# Tuning the mean nearest-neighbour distance of Al2GaInO6 (Cm) by biaxial strain in the (010) plane

Goal: find the biaxial strain in the (010) plane at which Al2GaInO6 (Cm) has a mean nearest-neighbour distance of 1.816 Å, within 0.001 Å. We use PBEsol calculations in VASP 6.6.1. Values are available at -3, -2, -1 and 0 %. Other settings have no entries.

We start at 0 %. This gives 1.828 Å.

Because stretching a crystal usually moves its atoms apart, a value that is too high calls for a move to −1 %. The run with −1 % gives 1.822 Å.

A linear estimate from the last two runs gives about −2.0 %. We run at the nearest setting, −2 %, and get 1.816 Å.

This is within the tolerance. The search ends here.